Using SevenNet with SevenNet-l3i5, the workflow calculates the formation energy of 11 crystals of four elements one by one until it finds a value of -0.378 eV/atom, within 0.090 eV/atom.

For each candidate, the mean nearest-neighbour distance is known from previous calculations. The values are as follows.

| candidate | structure | mean nearest-neighbour distance (Å) |
|---|---|---|
| Sc2ZrSiO7 | Cm | 1.846 |
| MgZn2SeS2 | P3m1 | 2.389 |
| MgPbSb4O12 | P-31m | 2.060 |
| NaLaSn2O6 | I-42m | 2.166 |
| La2I2NCl | P-4m2 | 2.973 |
| Zr3Co3SiGe2 | P-6 | 2.550 |
| HfSiGeS6 | P2 | 2.206 |
| ScAl2InN4 | Cmmm | 2.180 |
| Co2NiCuSn4 | C2/m | 2.553 |
| Ca2ScReO6 | Fm-3m | 2.138 |
| HfRuPb2O6 | C2/m | 2.138 |

In earlier results for crystals of four elements, crystals whose mean nearest-neighbour distance is larger mostly have a formation energy that is higher, which serves as a guide for the selection.

The search starts with MgZn2SeS2, and the calculation gives -0.970 eV/atom. The result falls short of the target, so the search moves to Co2NiCuSn4, whose mean nearest-neighbour distance of 2.553 Å is larger. It gives -0.071 eV/atom. Following a straight line through the previous two results, the target should lie at a mean nearest-neighbour distance near 2.497 Å. Of the crystals not yet calculated, Zr3Co3SiGe2 (2.550 Å) is closest, giving -0.722 eV/atom. The search finishes without success after three runs. The computed values, read together with the selection rule, narrow the expected mean nearest-neighbour distance to the range from 2.550 Å to 2.553 Å, and no candidate that has not yet been run lies within it. The closest of the completed calculations was for Co2NiCuSn4, which gave -0.071 eV/atom.